For PdSe2 (Pa-3), I'm looking for the biaxial strain in the (111) plane that gives a density of 7.17 g/cm³ ± 0.01 g/cm³, using PBE in VASP. For this check, the available settings are -0.8, 0, +0.8 and +1.6 %, so the answer has to come from one of those.

At 0 % the result is 7.13 g/cm³. Stretching a crystal usually lowers its density. Given that the value is too low, -0.8 % is the sensible next setting, and it gives 7.18 g/cm³. That meets the target of 7.17 g/cm³ within the tolerance. The search is finished. If one wanted exactly 7.17 g/cm³, interpolation points to about -0.640 %.